### Crystals that contain gallium with a given band gap

Which of 14 crystals that contain gallium has a band gap of 0.9 eV, within 0.1 eV? The band gap is calculated for one candidate at a time with PBEsol in Quantum ESPRESSO 7.5.

From earlier calculations, the candidates have the following formation energies.

```
candidate,structure,formation energy (eV/atom)
Sr3NbGaO7,I4mm,-2.782
Ga3B2N5,I-4m2,-0.616
ScZnGaC2,P-4m2,0.551
Ga2InHg3C3,P-62m,0.729
Ga2InP3,R3,-0.311
Ga2CuAuO4,P-6m2,-1.303
GaN,zinc blende,-0.604
Al5GaP6,P31m,-0.543
GaIn7N8,Pmm2,-0.084
GaInBiP,Pmm2,-0.016
Ga4As3P,R3m,-0.328
ScGaSb2,P3m1,-0.221
AlGaIn3Sb5,R3m,-0.077
Al3GaInAs5,Imm2,-0.351
```

Earlier results for crystals that contain gallium show that those with a higher formation energy mostly have a smaller band gap, which guides the choice of candidates. Starting with ScGaSb2, the result is 0.4 eV. Since the value is too low, Ga3B2N5 follows, with its lower formation energy of -0.616 eV/atom. The result is 2.9 eV. The last two results, joined by a straight line, point to a formation energy near -0.300 eV/atom. Among those left, Ga2InP3 at -0.311 eV/atom is closest, and it gives 0.9 eV. This crystal is therefore the one sought, and the search ends.